The search covers 9 crystals of space group Cm and looks for a band gap of 2.18 eV, allowing 0.05 eV. Candidates are calculated singly with HSE06@PBE, using GPAW. Before these calculations, the crystal structures had been relaxed with a different method, r2SCAN. The mean atomic mass of every candidate is already known and is listed in the table below.

| candidate | mean atomic mass (u) |
|---|---|
| Mg2SiGeO6 | 25 |
| Mg2SiGeSn2O10 | 34 |
| Zn2Cd3HgSe6 | 95 |
| Ga3InAs2P2 | 67 |
| Al2GaInP4 | 45 |
| AlGaIn2P4 | 56 |
| Cd2PbTe2Se | 128 |
| Al3GaIn2Sb2As4 | 77 |
| CsGeBr2Cl | 80 |

Earlier results for crystals of space group Cm indicate that a higher mean atomic mass mostly goes with a smaller band gap, and the workflow uses this to choose among the candidates.

1. The first calculation, for Mg2SiGeSn2O10, yields 3.87 eV.
2. With the last result too high, CsGeBr2Cl is chosen next for its higher mean atomic mass of 80 u. Its calculation gives 1.90 eV.
3. A linear estimate based on the last two results points to a mean atomic mass of about 73 u, so Al3GaIn2Sb2As4, whose mean atomic mass of 77 u is nearest among those left, is calculated next. It gives 1.17 eV.
4. Here the rule of thumb fails: Al3GaIn2Sb2As4 moves the result away from the target, showing that the mean atomic mass alone does not determine it. The workflow continues with another candidate. Since the result lies below the target, a crystal with a lower mean atomic mass is taken next: Al2GaInP4, at 45 u, which gives 2.17 eV.

This crystal is therefore the one the search was looking for, and the search ends after four runs.